### Exercise: the biaxial strain in the (001) plane that gives Ni2Pt2Si3Ge (Pm) a chosen strain normal to the plane

At what biaxial strain in the (001) plane is the strain normal to the plane of Ni2Pt2Si3Ge (Pm) equal to 1.604 %, within 0.200 %? We answer with PBEsol runs in the unnamed code. The available settings are limited to -1.6, -0.8, +0.8 and +1.6 %.

At +1.6 %, the first run gives −1.611 %. Because a crystal that is stretched in a plane usually gets thinner across it, a result that is too low calls for −0.8 % next. It gives 0.853 %.

A straight line through the last two runs reaches the target at about −1.53 %. The nearest available setting is −1.6 %, which gives 1.737 %. This is within the tolerance, and the search stops here, after three runs.

All runs described above appear in the table below, in the sequence in which they were carried out.

```
strain (%)	normal strain (%)
1.6	-1.611
-0.8	0.853
-1.6	1.737
```